**Target mean nearest-neighbour distance of Mn3Co2Ni (P4/mmm) via control of biaxial strain in the (001) plane**

The question is at which biaxial strain in the (001) plane the mean nearest-neighbour distance of Mn3Co2Ni (P4/mmm) equals 2.495 Å, to within 0.001 Å. It is answered by PBE calculations carried out in VASP 6.6.1. Runs are available only at the following settings: -1.6, -0.8, 0, +0.8 and +1.6 %.

The initial calculation at 0 % yields 2.488 Å. Because stretching a crystal usually moves its atoms apart, and the value obtained so far is too low, the search moves to +1.6 %. This run gives 2.503 Å. Assuming a linear dependence between the last two runs gives +0.75 %. The closest setting available, +0.8 %, yields 2.495 Å. This is within the tolerance, and the search ends.

Runs, in chronological order:

| strain (%) | mean nearest-neighbour distance (Å) |
|---|---|
| 0 | 2.488 |
| 1.6 | 2.503 |
| 0.8 | 2.495 |